AlGa5N6 (P31m): the biaxial strain in the (0001) plane is sought at which the volume per atom equals 11.750 Å³ within 0.030 Å³. Runs use PBE in the unnamed plane-wave code. The available settings are limited to -0.75, 0, +0.75 and +1.5 %.

The search begins at 0 %, with a result of 11.568 Å³. Current result: too low. Because stretching a crystal usually gives it more volume, the search moves to +0.75 %. Result: 11.702 Å³. The step was in the right direction but too small. At +1.5 %, further along, the result is 11.836 Å³. The search stops with no accepted setting. The results for +0.75 % and +1.5 %, which are neighbouring settings, enclose the target of 11.750 Å³, but both miss the tolerance. +0.75 % gives the nearest value, 11.702 Å³. A linear estimate places the target near +1.02 %.